We search among 11 crystals of space group R-3m for one with a minimum direct gap of 5.26 eV within 0.05 eV, computing one candidate at a time with LDA in FLEUR. The crystal structures stem from an earlier relaxation with HSE06+D3. For each candidate we already know the mean atomic mass, given below:

```
candidate  mean atomic mass (u)
La2Te2S                     113
Bi2Te2S                     141
GaS                          51
As2Te2Se                     97
As2Te2S                      87
Bi2Te2Se                    150
MgCl2                        32
P2Te2Se                      79
Sb2TeSe2                    106
GaSe                         74
InS                          73
```

Among crystals of space group R-3m, a higher mean atomic mass has mostly gone together with a smaller minimum direct gap in earlier results, and the search makes use of this.

The search opens with Sb2TeSe2. Its minimum direct gap is 0.42 eV. To raise the result, we pick MgCl2, whose mean atomic mass is lower at 32 u. The calculation gives 5.25 eV. This crystal matches the target of 5.26 eV, and the search stops after two runs.